On the strain along [111] under uniaxial stress required for a given Fermi velocity of TiN (rock salt)

At what strain along [111] under uniaxial stress does the Fermi velocity of TiN (rock salt) reach 7.32 ×10⁵ m/s, to within 0.01 ×10⁵ m/s? This question is addressed here by calculations with PBEsol in Quantum ESPRESSO 7.5. The set of settings at which calculations were possible is limited to 0, +0.8, +1.6 and +2.4 %.

At 0 %, the initial run yields 7.38 ×10⁵ m/s.

A value that is too high at an extreme setting leaves only one direction open. Accordingly, +0.8 % was examined next, and it gave 7.32 ×10⁵ m/s. Since this agrees with the target of 7.32 ×10⁵ m/s to within the tolerance, the search concludes after two runs.